Search over biaxial strain in the (110) plane for a set density in MnNi (CsCl type)

For MnNi (CsCl type), the biaxial strain in the (110) plane is varied until the density comes within 0.02 g/cm³ of 7.65 g/cm³. All runs use PBE in VASP 6.6.1. Calculations can be run at -1.2, 0, +1.2 and +2.4 % and at no other settings.

Starting at 0 % gives a value of 7.75 g/cm³.

So far the result is too high. Since stretching a crystal usually lowers its density, the search moves to +1.2 %. The value there is 7.64 g/cm³.

This is within the tolerance of the target. The search ends.

The setting for exactly 7.65 g/cm³ is about +1.09 %, by interpolation between runs.